One at a time, 14 sheets that contain niobium are calculated with optB88-vdW in CP2K until one shows a work function of 5.0 eV, within 0.1 eV. For each candidate, earlier calculations give the mean nearest-neighbour distance shown in the table.

```
candidate           form  mean nearest-neighbour distance (Å)
NbSe2       single layer                               2.6279
NbS2        single layer                               2.4998
NbPtSnSe5S  single layer                               2.5634
ZrNbTe2S2       2 layers                               2.6296
NbSnSe4     single layer                               2.6602
Nb3MoO8     single layer                               2.0696
NbMoSe4     single layer                               2.5799
TaNbS4      single layer                               2.4800
NbMoS4      single layer                               2.4413
NbMoTe4     single layer                               2.8098
Nb2PdS6         2 layers                               2.4315
NbWS4           2 layers                               2.4339
NbMo3O8     single layer                               2.0484
NbMoO4      single layer                               2.0547
```

Earlier results for sheets that contain niobium show that those with a larger mean nearest-neighbour distance mostly have a smaller work function, which guides the choice among these candidates.

For NbSnSe4, the first candidate, the result is 5.8 eV. That is too high, so a crystal with a larger mean nearest-neighbour distance comes next: NbMoTe4, whose mean nearest-neighbour distance is 2.8098 Å. It gives 5.1 eV. Since this is within the tolerance of the target value, this crystal is the one that was looked for, found after two runs.